Finding the strain along [0001] under uniaxial stress that sets the density of Sr3ReH7 (P6_3/mmc)

At what strain along [0001] under uniaxial stress does the density of Sr3ReH7 (P6_3/mmc) reach 4.509 g/cm³, to within 0.007 g/cm³? We answer this with calculations using MACE-MPA-0 in MACE. Runs are available at -3, -1.5, 0, +1.5 and +3 % only, so the answer must be sought among these settings.

The opening run is made at 0 %, and it returns 4.479 g/cm³. It is known that stretching a crystal usually lowers its density. With the present result too low, that points us towards -1.5 %, and the calculation there gives 4.514 g/cm³. We are within the tolerance, so the search is complete. Interpolated between the runs, the setting for exactly 4.509 g/cm³ comes out at about -1.29 %.